The task is to find the biaxial strain in the (10-10) plane at which the minimum direct gap of Mg2SiO4 (P-3m1) reaches 4.686 eV, within 0.030 eV. We answer it with LDA calculations in CP2K. The calculations use crystal structures that had already been relaxed with another method, PBEsol. Here the available settings are -3, -1.5, 0, +1.5 and +3 %, and results exist for no others.

At +3 %, the first run gives a value of 4.158 eV. We started at one end of the available settings, and the value there is too low. Only the settings on the opposite side can help, so the next run uses +1.5 % and yields 4.344 eV.

A straight line through the last two runs reaches the target at about -1.3 %. The nearest available setting is -1.5 %, which gives 4.668 eV. With this result inside the tolerance, the search is finished.